Screening films with (010) faces that contain tin for a target work function

I want to find, among 13 films with (010) faces that contain tin, one with a work function of 4.179 eV, within 0.070 eV. I compute the candidates one after another with PBE in Quantum ESPRESSO.

The table below lists the mean nearest-neighbour distance of each candidate, taken from earlier calculations.

```
candidate	crystal structure	film	mean nearest-neighbour distance (Å)
Si3Sn3Se2O10(010)	–	10 Å, Se at the surface	1.91
Sn2SeO3(010)	–	12 Å, Se at the surface	2.13
Sn5Sb(010)	Cm	6.0 Å	3.09
Ti3Sn3Se2O10(010)	–	10 Å, Se at the surface	2.07
In4Sn(010)	C2/m	7.1 Å	3.23
Sn3Te2(010)	P2_1/m	8.1 Å	2.91
GeSn(010)	Fmmm	8.2 Å	2.72
Ti3Sn3S2O10(010)	–	10 Å, S at the surface	2.05
Ba2Sn(010)	Pnma	8.5 Å	3.42
Pt4Si2GeSn(010)	–	12 Å, Sn at the surface	2.44
InAgSn(010)	Cm	8.5 Å	2.89
Sn2SO3(010)	–	12 Å, S at the surface	2.11
AuPdSn8(010)	C222	5.9 Å	2.81
```

Among films with (010) faces that contain tin, a larger mean nearest-neighbour distance has mostly gone with a smaller work function in earlier results. I let this guide my choice.

Run 1: InAgSn(010), with a work function of 3.909 eV.

The value is below the target. I move to GeSn(010), whose mean nearest-neighbour distance is smaller (2.72 Å), and obtain 4.208 eV.

This is the crystal sought. The search is complete.